This memo tracks a search through 13 fluorine interstitials in crystals that contain arsenic for a defect formation energy of −1.967 eV, within 0.080 eV. Each candidate is run separately with PET-MAD-S 1.6 in UPET.

From earlier calculations, the candidates have the following values of maximum shift of a host atom:

```
candidate   crystal structure                                                                   defect  max. shift of a host atom (Å)
BaCuAs               P6_3/mmc                                         F interstitial, cell of 25 atoms                          0.367
Ga2InAs3                 P3m1                                         F interstitial, cell of 25 atoms                          0.178
Al5InAs6                P-3m1                                         F interstitial, cell of 37 atoms                          2.029
In4AsN3                 P-43m                                         F interstitial, cell of 33 atoms                          0.079
Al8Sb4As3P                 C2                                         F interstitial, cell of 33 atoms                          0.354
AlGa5As3P3                 Pm                                         F interstitial, cell of 25 atoms                          0.289
Al5GaAs5P                  Pm                                         F interstitial, cell of 25 atoms                          0.300
GaAs                    I-4m2  F interstitial, +1% biaxial strain in the (001) plane, cell of 33 atoms                          0.069
GaAlAs2                   R3m                                         F interstitial, cell of 29 atoms                          0.276
Ga2SbAs                 P-4m2                                         F interstitial, cell of 33 atoms                          0.105
GaB2As3                  P3m1                                         F interstitial, cell of 37 atoms                          0.081
SrAgAs               P6_3/mmc                                         F interstitial, cell of 25 atoms                          0.745
ScAs                rock salt                                         F interstitial, cell of 33 atoms                          0.254
```

Earlier work on fluorine interstitials in crystals that contain arsenic gives a useful rule of thumb: larger maximum shift of a host atom, mostly lower defect formation energy. That is what steers the next pick. We start with the F interstitial in GaAs. Its defect formation energy is −1.362 eV. The result is above target, so a larger maximum shift of a host atom is called for. The F interstitial in BaCuAs has 0.367 Å and comes out at −4.026 eV. The straight line through the two most recent results hits the target at about 0.137 Å in maximum shift of a host atom. Nearest remaining is the F interstitial in Ga2SbAs, at 0.105 Å, giving −2.005 eV. This crystal fits the requirement, which wraps up the search after three runs.